We seek the share of Cu replaced by Pt at which Cu4Ag3 (I4/mmm) has a volume per atom of 15.3 Å³ (tolerance 0.2 Å³). The volume per atom is calculated with r2SCAN, using VASP. Calculations can only be run at the following settings: 0, 25, 50, 87.5 and 100 %.

Starting at 50 %, the calculation gives 15.0 Å³. The result is too low. To find the direction a second run is needed: at 87.5 % it gives 15.8 Å³. The target of 15.3 Å³ falls between the results for 50 % and 87.5 %, which are adjacent settings, yet neither result is within the tolerance. We therefore report the closest, 50 %, at 15.0 Å³. Linear interpolation between the two places the target at roughly 64 %.